## A target band gap for ZnS (P6_3mc) and the biaxial strain in the (0001) plane that yields it

The task is to find the biaxial strain in the (0001) plane at which ZnS (P6_3mc) has a band gap of 2.259 eV. A deviation of 0.007 eV is allowed. Each run uses LDA in SIESTA. These calculations start from structures relaxed with r2SCAN. Settings in between cannot be run. The allowed settings are -1.6, -0.8, 0, +0.8 and +1.6 %.

The first setting tried is 0 %. It yields 2.220 eV.

The value falls short of the target. A second run is needed to see the trend. At -1.6 % we get 2.263 eV.

This result matches 2.259 eV within the tolerance. So the search is complete.